**Biaxial strain in the (0001) plane as a handle on the volume per atom of Pt3SnSe7S (P3m1)**

The question here is which biaxial strain in the (0001) plane brings the volume per atom of Pt3SnSe7S (P3m1) to 20.95 Å³, with a tolerance of 0.01 Å³. The runs were done with PBE+D3(BJ) in the unnamed code. We can run the calculations at 0, +0.8, +1.6 and +2.4 %, and at no other settings.

At +1.6 %, the first result is 21.00 Å³. Because stretching a crystal usually gives it more volume, a value that is too high calls for 0 % next. This run gives 20.88 Å³. A linear estimate from the last two runs puts the target near +0.93 %. We run at +0.8 %, the closest setting available, and get 20.94 Å³. That is close enough to the target of 20.95 Å³, and the search stops.